Dependence of the band gap of MoTeSe (single layer) on biaxial strain in its plane

We determine the biaxial strain in its plane at which the band gap of MoTeSe (single layer) reaches 1.55 eV, within 0.01 eV, using HSE06@PBE calculations in GPAW. The geometries entering these calculations had been relaxed with PBEsol. Calculations are available only at 0, +1, +2 and +3 %.

Starting at 0 %, we obtain 1.80 eV. The first run sat at the edge of the available settings and exceeded the target. The search therefore moved inward to +1 %, where the result was 1.76 eV.

The direction was correct but the step too small. The run at +2 %, beyond the last one, yields 1.65 eV. A straight line through the two most recent points meets the target near +2.9 %. The run at +3 %, the nearest possible setting, yields 1.55 eV. The target of 1.55 eV is thus met within the tolerance, and the search stops here.